The mean nearest-neighbour distance of NbAl3Cu3Mo (Pm) as a function of shear strain between [100] and [010]

For NbAl3Cu3Mo (Pm), which shear strain between [100] and [010] brings the mean nearest-neighbour distance to 2.610 Å, give or take 0.001 Å? We find out by running PET-MAD-S 1.6 in UPET. In this set of calculations, runs are possible at 0, +1.5, +3 and +4.5 % and nowhere in between.

A first run at 0 % comes out at 2.618 Å. We started at the edge of the range and landed too high. From here the search can only go one way, so we try +1.5 %. This gives 2.610 Å. This lands close enough to 2.610 Å, and we stop.